**Selection from crystals of space group Cm that contain phosphorus by formation energy**

Here the question is which of 12 crystals of space group Cm that contain phosphorus reaches a formation energy of -0.94 eV/atom within 0.04 eV/atom, answered by calculating one candidate at a time with r2SCAN in GPAW 26.7.0. The volume per atom of each candidate, known from earlier calculations, is listed in the following table.

```json
[
  {"candidate": "In5AsP4", "volume per atom (Å³)": 26.17},
  {"candidate": "KPH2SO3", "volume per atom (Å³)": 14.32},
  {"candidate": "KPTeH2O3", "volume per atom (Å³)": 16.58},
  {"candidate": "AlIn5As3P3", "volume per atom (Å³)": 26.01},
  {"candidate": "TaNb3As2P2", "volume per atom (Å³)": 16.72},
  {"candidate": "Na4Mg4SbP3", "volume per atom (Å³)": 26.60},
  {"candidate": "Al5InAs3P3", "volume per atom (Å³)": 22.53},
  {"candidate": "Al5Ga3As7P", "volume per atom (Å³)": 22.62},
  {"candidate": "In2AsP", "volume per atom (Å³)": 26.97},
  {"candidate": "WMoSb2P2", "volume per atom (Å³)": 18.21},
  {"candidate": "In3SbAsP", "volume per atom (Å³)": 29.40},
  {"candidate": "Al5AsP4", "volume per atom (Å³)": 21.04}
]
```

Among crystals of space group Cm that contain phosphorus, a larger volume per atom has mostly gone with a higher formation energy in earlier results, and the choice of candidates follows this trend.

First in line is AlIn5As3P3, yielding -0.42 eV/atom. As the value is above the target, Al5AsP4 is chosen next for its smaller volume per atom of 21.04 Å³, and it gives -0.73 eV/atom. The linear estimate based on the last two results is a volume per atom of about 17.67 Å³. Of the candidates not yet calculated, WMoSb2P2 (18.21 Å³) lies nearest and yields -0.08 eV/atom. This step, to WMoSb2P2, took the result away from the target despite the rule of thumb, and the volume per atom is therefore not all that matters. As the value is above the target, KPH2SO3 is chosen next for its smaller volume per atom of 14.32 Å³, and it gives -1.60 eV/atom. Joining the last two results by a straight line gives an estimated volume per atom of about 16.01 Å³, and KPTeH2O3, with 16.58 Å³, is the closest candidate left. Its result is -1.44 eV/atom. Below target. Next is TaNb3As2P2, chosen for its larger volume per atom (16.72 Å³), with the result -0.92 eV/atom. The search thus ends with this crystal, which meets the target within the tolerance.